# Searching crystals of three elements for a target band gap

This search asks which of 13 crystals of three elements reaches a band gap of 4.5 eV, within 0.2 eV. The band gap is computed for a single candidate at each step, with r2SCAN+D4 in the unnamed code. Here is the volume per atom of each candidate, as found in earlier calculations.

| candidate | volume per atom (Å³) |
|---|---|
| Al4AsP3 (Amm2) | 20.9 |
| KClO3 (R3m) | 15.8 |
| AlB2N3 (P-6m2) | 11.0 |
| Ca2SiO4 (I4/mmm) | 10.5 |
| CaMg2As2 (P-3m1) | 23.1 |
| ZnCdSe2 (P-4m2) | 24.1 |
| Sb4Te3S3 (C2/m) | 29.5 |
| CdZnS2 (P-4m2) | 22.1 |
| LaAlO3 (R-3c) | 10.8 |
| Cu3AsSe4 (P-43m) | 21.1 |
| ZnCd3S4 (P-43m) | 23.5 |
| GaInSe2 (P6_3mc) | 27.2 |
| BaNa2Si4 (Ima2) | 26.0 |

For crystals of three elements, earlier results suggest a simple guide: a larger volume per atom usually comes with a smaller band gap. The search begins with ZnCdSe2, which gives 1.4 eV. Too low. We move to AlB2N3, whose volume per atom is smaller at 11.0 Å³, and get 0.0 eV. This time the rule of thumb fails: AlB2N3 takes us further from the target, which shows that the volume per atom alone does not decide the outcome. We continue. With the result below the target, the next choice is Ca2SiO4, which has a smaller volume per atom of 10.5 Å³. Its result is 4.9 eV. We need to come down, so we try a larger volume per atom: LaAlO3 at 10.8 Å³, which gives 4.4 eV. That matches the target of 4.5 eV, so this is the crystal we were looking for, found after four runs.